This record follows a search for the share of P replaced by As that brings the lattice parameter a of Ca2PI (R-3m) to 4.212 Å, within 0.004 Å. All runs used LDA in CP2K 2026.2. Calculations are available only at the following settings: 0, 33.3, 66.7 and 100 %.

A first calculation at 100 % yields 4.288 Å.

With the first run at the edge of the range and its value too high, there is just one direction left. We continue with 33.3 % and obtain 4.235 Å.

Drawing a straight line through the last two results, we expect the target at about 4 %. The run at 0 %, the nearest setting we can use, gives 4.212 Å.

At 0 % we get 4.212 Å, which is close enough to 4.212 Å. The search is finished after three runs.